Matching a specified Fermi velocity among crystals of the CsCl type

Target: Fermi velocity of 6.524 ×10⁵ m/s, tolerance 0.300 ×10⁵ m/s. Candidates: 9 crystals of the CsCl type. Method: r2SCAN+D3(BJ). Program: GPAW 26.7.0. Calculations are made one candidate at a time. The volume per atom of each candidate, known from earlier calculations, is listed below.

\begin{tabular}{lr}
\hline
candidate & volume per atom (Å³) \\
\hline
MgCu & 14.809 \\
MgAu & 17.179 \\
SrHg & 30.809 \\
MgAg & 17.560 \\
ZnAg & 15.202 \\
SrCd & 32.082 \\
HgCl & 22.936 \\
SrIn & 32.565 \\
HgI & 30.373 \\
\hline
\end{tabular}

Among crystals of the CsCl type, a larger volume per atom has mostly gone with a lower Fermi velocity in earlier results. The next candidate is chosen on this basis.

Run 1, SrHg: 6.864 ×10⁵ m/s. To lower the result, SrCd is chosen, whose volume per atom is larger (32.082 Å³). Its value is 6.392 ×10⁵ m/s. The value lies within the tolerance around the target of 6.524 ×10⁵ m/s, so this crystal is the one sought.